# Finding the biaxial strain in the (10-10) plane that gives Si3N4 (P6_3/m) the wanted minimum direct gap

We searched for the biaxial strain in the (10-10) plane that brings the minimum direct gap of Si3N4 (P6_3/m) to 4.503 eV within 0.020 eV, calculating each setting with WC in SIESTA. The geometries used here come from earlier relaxations with PBEsol. The available runs are restricted to -2.25, -1.5, -0.75 and 0 %, and intermediate settings were not computed.

At 0 %, the starting point, the result is 4.302 eV. With the first run at an extreme setting giving too low a value, there was only one way to go, and -0.75 % was run next, giving 4.407 eV. From a straight line through the two latest points, the target should lie at about -1.44 %. The closest setting, -1.5 %, gives 4.511 eV. This lies within the tolerance around the target of 4.503 eV, so the search ends after three runs.